**Finding the biaxial strain in the (0001) plane that gives RuRe (P3m1) a chosen volume per atom**

The task: find the biaxial strain in the (0001) plane at which the volume per atom of RuRe (P3m1) comes to 13.33 Å³, within 0.06 Å³. The runs use PBEsol in VASP. The choice of settings is fixed. Calculations can be done at -3, -1.5, 0, +1.5 and +3 %, and at no other values.

The first run, at 0 %, gives 13.94 Å³. We know that stretching a crystal usually gives it more volume. The current value is too high. This points to -1.5 % as the next setting. The result is 13.65 Å³.

Draw a straight line through the last two results. It hits the target at about -3.2 %. We run the nearest setting, -3 %, and get 13.35 Å³. That is close enough to 13.33 Å³. The search stops after three runs.

Below, the same runs are shown as a table, from first to last.

| strain (%) | volume per atom (Å³) |
|---|---|
| 0 | 13.94 |
| -1.5 | 13.65 |
| -3 | 13.35 |